# Search for a chosen lattice parameter a among crystals of space group P4_2nm that contain oxygen

The search looks among 8 crystals of space group P4_2nm that contain oxygen for one with a lattice parameter a of 4.69 Å, within 0.01 Å. Each candidate is calculated in turn with PBE in VASP 6.6.1. The table lists the candidates with their known mean atomic mass.

| candidate | mean atomic mass (u) |
|---|---|
| MnO2 | 29 |
| TiTaGaO6 | 44 |
| TiTaAlO6 | 39 |
| VO2 | 28 |
| MgTaNbO6 | 44 |
| TiO2 | 27 |
| CrO2 | 28 |
| ScTiTaO6 | 41 |

Earlier results for crystals of space group P4_2nm that contain oxygen show that those with a higher mean atomic mass mostly have a larger lattice parameter a. This trend guided the choice of candidates.

1. The search starts with TiO2. The result is 4.65 Å.
2. This lies below the target. A higher mean atomic mass is needed. MnO2 has 29 u and gives 4.44 Å.
3. The value for MnO2 moved away from the target, against expectation. The mean atomic mass is therefore not the whole story. The search goes on. We need a higher value, so we choose TiTaGaO6, with a higher mean atomic mass of 44 u. Its result is 4.68 Å.

This crystal is the one sought. The search needed three runs in total.